Determination of the shear strain between [0001] and [11-20] at which Ti2CN (R-3m) attains a specified mean nearest-neighbour distance

The question considered is which shear strain between [0001] and [11-20] brings the mean nearest-neighbour distance of Ti2CN (R-3m) to 2.08 Å, with a tolerance of 0.01 Å. It is answered by r2SCAN calculations in the unnamed code. Results exist for the settings 0, +2.25, +4.5 and +6.75 % only. Intermediate settings were not computed.

A first calculation at +2.25 % gives 2.12 Å. This is above the target. Since one run does not show which direction to take, a second run is made at 0 %, giving 2.14 Å.

From the last two points, a linear estimate puts the target at roughly +6.8 %. The nearest setting is +6.75 %, where the result is 2.08 Å. As the result falls within the tolerance, the search is complete.